# Choice of pressure for a target lattice parameter a of TaVO5 (Pm)

Runs with PBE in SIESTA 5.4.2 determine at which pressure the lattice parameter a of TaVO5 (Pm) comes to 3.810 Å, within 0.004 Å. Results can be obtained for 0, 1.5, 3, 4.5 and 6 GPa, but not for intermediate or other settings.

The first run, at 0 GPa, gives 3.831 Å. Because pressure usually shortens the lattice parameters, a value that is too high points to the next setting, 1.5 GPa. It gives 3.809 Å.

The result meets the target of 3.810 Å within tolerance, so the search stops here, after two runs. Interpolation between the runs places exactly 3.810 Å at about 1.43 GPa.